Identifying a crystal with the target band gap among crystals of space group Pm-3m that contain sulfur

To find a band gap of 0.66 eV within 0.10 eV among 10 crystals of space group Pm-3m that contain sulfur, candidates are calculated one at a time with r2SCAN in VASP 6.6.1.

Earlier calculations give the following values of volume per atom for the candidates.

```
candidate,volume per atom (Å³)
SrPb3S4,26.864
ZnPb3S4,24.405
Pt4SeS3,16.412
SnPb3S4,26.205
Mg4Se3S,19.683
Sr4SeS3,28.473
Ca4Se3S,25.451
ScMn3S4,17.589
Cd4Te3S,26.356
Sr4Se3S,30.114
```

For crystals of space group Pm-3m that contain sulfur, earlier results indicate that the band gap is mostly larger where the volume per atom is larger. This guides the choice. Ca4Se3S comes first and gives 2.60 eV. Too high. The next candidate has a smaller volume per atom: ScMn3S4, at 17.589 Å³, gives 0.00 eV. A straight line through the last two points gives a volume per atom of about 19.585 Å³. We take Mg4Se3S, whose volume per atom of 19.683 Å³ is nearest among those left, and obtain 2.57 eV. Based on the results so far and the search rule, the wanted crystal should have a volume per atom between 17.589 Å³ and 19.683 Å³, but none of the untried candidates falls in this range. The closest result was that of ScMn3S4, 0.00 eV.